### Finding the pressure that gives W4Si3Ge5 (Imm2) a chosen mean nearest-neighbour distance

For W4Si3Ge5 (Imm2), we want the pressure that gives a mean nearest-neighbour distance of 2.582 Å within 0.002 Å. Calculations with HSE06 in the unnamed plane-wave code settle this. The set of possible settings is limited to 0, 5, 10 and 15 GPa.

Starting at 0 GPa, we get 2.619 Å. Our value is too high. It is known that pressure usually brings the atoms closer together. Following that, we try 5 GPa and obtain 2.605 Å. A linear estimate from the last two runs puts the target near 13.2 GPa. We run at 15 GPa, the closest setting available, and get 2.581 Å. This result is close enough to 2.582 Å, so we stop here.